Among 9 selenium-doped crystals, the aim was to find one whose maximum gap near the Fermi level is 2.71 eV, give or take 0.10 eV. Each candidate was calculated in turn with r2SCAN, using the unnamed plane-wave code.

Earlier calculations already give us the change in volume per atom for every candidate, listed here:

```json
[
  {"candidate": "HgTe", "crystal structure": "zinc blende", "defect": "Se-doped, cell of 32 atoms", "change in volume (%)": -0.124},
  {"candidate": "GaN", "crystal structure": "wurtzite", "defect": "Se-doped, cell of 36 atoms", "change in volume (%)": 2.202},
  {"candidate": "MgCd5S6", "crystal structure": "P3m1", "defect": "Se-doped, cell of 36 atoms", "change in volume (%)": 0.734},
  {"candidate": "Sc2Ge2O7", "crystal structure": "C2/m", "defect": "Se-doped, cell of 33 atoms", "change in volume (%)": 2.199},
  {"candidate": "Ga5As4P", "crystal structure": "Cm", "defect": "Se-doped, cell of 50 atoms", "change in volume (%)": 1.118},
  {"candidate": "Al4SbAs2P", "crystal structure": "P-42m", "defect": "Se-doped, cell of 64 atoms", "change in volume (%)": 0.279},
  {"candidate": "ZnAl2O4", "crystal structure": "spinel", "defect": "Se-doped, cell of 56 atoms", "change in volume (%)": 2.095},
  {"candidate": "AlCdBiTe", "crystal structure": "R3m", "defect": "Se-doped, cell of 28 atoms", "change in volume (%)": -1.433},
  {"candidate": "Ca2SiO4", "crystal structure": "I4/mmm", "defect": "Se-doped, cell of 35 atoms", "change in volume (%)": 8.490}
]
```

Earlier results for selenium-doped crystals show that those with a larger change in volume per atom mostly have a larger maximum gap near the Fermi level, and I used that to guide the choice. Se-doped HgTe was calculated first and gave a maximum gap near the Fermi level of 0.29 eV. Being below the target, this pointed towards a larger change in volume per atom, so I took Se-doped Sc2Ge2O7 next, with a change in volume per atom of 2.199 %, and got 3.74 eV. A linear estimate based on the last two runs points to a change in volume per atom of about 1.505 %, so I took Se-doped Ga5As4P, whose change in volume per atom of 1.118 % is the nearest remaining. It gave 1.10 eV. A linear estimate from the last two points suggests a change in volume per atom of roughly 1.777 %. The closest remaining candidate is Se-doped ZnAl2O4 at 2.095 %, which gave 2.71 eV. This crystal fits the target, so no further candidates needed checking.